For GaSe (R3m), the pressure giving a mean nearest-neighbour distance of 2.4332 Å, within 0.0020 Å, was sought. The runs used r2SCAN+rVV10 in VASP 6.6.1. Runs were available for 0, 1.5, 3 and 4.5 GPa, and only for these.

Starting at 0 GPa, the calculation returned 2.4461 Å. It is known that pressure usually brings the atoms closer together. With the value too high, 3 GPa was chosen next and gave 2.4188 Å. A linear estimate from the last two runs put the target at about 1.4 GPa. The run was made at 1.5 GPa, the closest setting available, and gave 2.4321 Å. With this the target of 2.4332 Å was met within the tolerance, and the search stopped.

The following table records every run in the order it was made.

<table>
<tr><th>pressure (GPa)</th><th>mean nearest-neighbour distance (Å)</th></tr>
<tr><td>0</td><td>2.4461</td></tr>
<tr><td>3</td><td>2.4188</td></tr>
<tr><td>1.5</td><td>2.4321</td></tr>
</table>